For ZrTiVN (P-6m2), the aim is a mean nearest-neighbour distance of 2.3168 Å, within 0.0010 Å. The question is what biaxial strain in the (0001) plane gets there, and PET-OMAD-S calculations in UPET 0.3.1 answer it. Here the choice is restricted: a run can be set up at -3, -2, -1 and 0 %, but nowhere else.

To begin with, a calculation at -1 % yields 2.3094 Å. The result so far is too low, and physics points the way: stretching a crystal usually moves its atoms apart. Moving accordingly to 0 % gives 2.3162 Å. That meets the target within the tolerance, so no further runs are needed.